Question: at what strain along [001] under uniaxial stress does the mean nearest-neighbour distance of Ba2ZrSnO6 (P4/mmm) reach 2.2516 Å, within 0.0020 Å? I answered this with PET-MAD-S 1.6 calculations in UPET 0.3.1. The setting can only take the values -1.5, 0, +1.5 and +3 %.

A first run at +3 % yields 2.2576 Å.

Current result: too high. Stretching a crystal usually moves its atoms apart, so the correction points one way, and 0 % is the next run. It gives 2.2459 Å.

From a linear estimate the target lies at about +1.5 %, so next is +1.5 %, the closest available. It gives 2.2554 Å.

Between 0 % and +1.5 % there is no other available setting, and the target, 2.2516 Å, lies between their results without either one being within the tolerance. +1.5 % comes closest with 2.2554 Å. Interpolating linearly gives roughly +0.9 % for the target.